At which pressure does the mean nearest-neighbour distance of Au2S (Pn-3m) come to 2.2971 Å, within 0.0020 Å? This was determined from r2SCAN calculations in GPAW 26.7.0. Within this study, runs can be made at 0, 1, 2 and 4 GPa and at no other setting.

Our initial setting of 2 GPa gives 2.2788 Å.

At this stage the result was too low. It is known that pressure usually brings the atoms closer together, so 0 GPa was chosen next, giving 2.2973 Å. This lies within the tolerance, and the search for 2.2971 Å ended after two runs.